Which of 10 films that contain tellurium has an electron affinity of 3.8 eV, within 0.1 eV, is determined by calculating the electron affinity for one candidate at a time with PBE in GPAW 26.7.0. The geometries used here were obtained from an earlier relaxation with PBEsol. Values of band gap from earlier calculations are available for all candidates. They are given below.

| candidate | crystal structure | film | band gap (eV) |
|---|---|---|---|
| NaInTe2(101) | I4/mcm | 5.4 Å | 1.248 |
| Sc2Ge2Te3Se2(010) | Cm | 11.4 Å | 0.852 |
| Zn2TeS(11-20) | P3m1 | 8.1 Å | 2.094 |
| BeTe(110) | zinc blende | 17.8 Å | 1.558 |
| Hg2TeSe(110) | Pmc2_1 | 7.7 Å | 0.702 |
| IrSbTe(100) | Pca2_1 | 6.4 Å | 0.450 |
| ScAlTeC(11-20) | R3m | 15.2 Å | 0.503 |
| Zn3Te2O(10-10) | – | 11 Å, O at the surface | 0.674 |
| Te8S(100) | C2 | 7.4 Å | 0.813 |
| InAgTeS(11-20) | R3m | 4.0 Å | 2.562 |

The choice is guided by earlier results for films that contain tellurium, in which a larger band gap mostly came with a smaller electron affinity.

The first candidate is Hg2TeSe(110), with a calculated electron affinity of 4.3 eV.

As the last value lies above the target, BeTe(110), with a larger band gap of 1.558 eV, follows. It yields 3.6 eV.

A straight line through the last two results puts the target at a band gap of about 1.313 eV. Of the remaining candidates, NaInTe2(101) comes nearest (1.248 eV) and gives 3.0 eV.

Contrary to the rule of thumb, the value for NaInTe2(101) lies further from the target. The band gap is therefore not the only factor, and the search goes on. As the last value lies below the target, Te8S(100), with a smaller band gap of 0.813 eV, follows. It yields 3.9 eV.

The target of 3.8 eV is met, so this is the crystal that was looked for.